### Finding the biaxial strain in its plane that gives NbSeS (single layer) a desired mean nearest-neighbour distance

The aim here is to find the biaxial strain in its plane at which NbSeS (single layer) has a mean nearest-neighbour distance of 2.5341 Å to within 0.0020 Å. We address this with SevenNet-0 in SevenNet. Runs are available at -3, -1.5, 0, +1.5 and +3 % and at no other settings.

A first run at 0 % returns 2.5427 Å.
The value so far is too high. Since stretching a crystal usually moves its atoms apart, the next run moved to −1.5 %, which gave 2.5346 Å.
This is close enough to 2.5341 Å to satisfy the tolerance, and the search stops at this point.